I search 10 crystals of space group P6_3/mmc that contain tantalum for an elastic constant C33 of 227.76 GPa, within 20.00 GPa, calculating each candidate in turn with PET-OMat-S in UPET 0.3.1.

The formation energy of each candidate is known from earlier calculations and is listed below.

| candidate | formation energy (eV/atom) |
|---|---|
| Ta3Al3C5 | -0.331 |
| TaRuN2 | -0.360 |
| TaMoN2 | -0.838 |
| TaV2C2 | -0.424 |
| Ta2GaFe3 | -0.270 |
| LiScTa | 0.374 |
| ScTaC2 | -0.567 |
| LiErTa | 0.431 |
| Ta3C2 | -0.400 |
| TaN | -1.084 |

In earlier results for crystals of space group P6_3/mmc that contain tantalum, the elastic constant C33 mostly went down when the formation energy went up. This guides the search. First I calculate TaV2C2 and get 389.89 GPa. The result is above the target. Next is Ta3Al3C5, with a higher formation energy of -0.331 eV/atom, which gives 327.28 GPa. The straight line through the last two results crosses the target at a formation energy near -0.183 eV/atom. The nearest candidate still open is Ta2GaFe3, with -0.270 eV/atom, and its result is 314.05 GPa. Too high, so I move to a higher formation energy and pick LiScTa (0.374 eV/atom). The result is 195.20 GPa. After four runs, I stopped the search at this point. The results so far and the rule guiding the search place the wanted crystal at a formation energy between -0.270 eV/atom and 0.374 eV/atom, yet none of the candidates I have not tried falls in that interval. The closest result was that of LiScTa, at 195.20 GPa.